## Screening crystals that contain oxygen by density

We calculate the density of 14 crystals that contain oxygen with MACE-MPA-0 in MACE 0.3.16, one candidate at a time, until one comes within 0.100 g/cm³ of 5.942 g/cm³.

The table below lists the mean atomic mass of each candidate, which is already known.

```
candidate	structure	mean atomic mass (u)
Mg2TaSb3O12	Cmm2	44
SrCuPbO3	Imm2	68
TiSnO4	I4_1md	38
GeTeO4	Cmmm	44
LaAuO3	R-3c	77
CO2	R32	15
TiO	P-62m	32
MgZnCd2O4	Pm	47
Li2PbSb2O7	I4/mmm	48
ZrTiO4	C2/m	34
MgGeO3	I4/mcm	29
YAlO3	I4/mcm	33
ScTaO4	C2/m	48
LaLuY2O6	Cm	59
```

For crystals that contain oxygen, earlier calculations suggest that mean atomic mass and density tend to rise together. The choice of the next candidate follows this trend.

1. Our first calculation is for Li2PbSb2O7, with a result of 6.429 g/cm³.
2. Above target. Going to a lower mean atomic mass, we calculate GeTeO4 (44 u) and get 5.966 g/cm³.

This crystal meets the target within the tolerance. The search took two runs in total.